It is to be determined at which strain along [111] under uniaxial stress a band gap of 2.48 eV ± 0.01 eV is obtained for Sr2ZrTiO6 (Fm-3m). PBE calculations are run in GPAW for this. All structures had been relaxed beforehand, with PBEsol. Only the settings 0, +1, +2 and +3 % can be used for the runs.

A first run at 0 % gives 2.51 eV.

Too high a value was returned by the first run, made at an extreme setting. This left settings on a single side, of which +1 % was taken next. It gave 2.48 eV.

The result lies close enough to the target, and no further runs are needed. In total, two runs were made.